# Strain along [0001] under uniaxial stress needed for a chosen c-axis product of resistivity and mean free path in Be (hcp)

At what strain along [0001] under uniaxial stress does the c-axis product of resistivity and mean free path of Be (hcp) reach 23.453 ×10⁻¹⁶ Ω m², within 0.400 ×10⁻¹⁶ Ω m²? Calculations with LDA in FLEUR MaX-R8.1 were used to find out. The geometries used here come from an earlier relaxation with PBEsol, not with the method that produced the tabulated values. Bear in mind that we can only look at -2.4, -1.2, 0, +1.2 and +2.4 %, since those are the settings for which runs can be done here.

The first run, at +2.4 %, gives 29.262 ×10⁻¹⁶ Ω m². The first run sat at one end of the available settings and its value came out too high. That leaves only the settings on one side, so the next run uses +1.2 %, which gives 26.974 ×10⁻¹⁶ Ω m².

A straight-line estimate through the last two runs lands at about -0.6 %. Since -1.2 % is the nearest available setting, that was run next, giving 23.582 ×10⁻¹⁶ Ω m². The search is finished: the result lies within the tolerance, reached in three runs.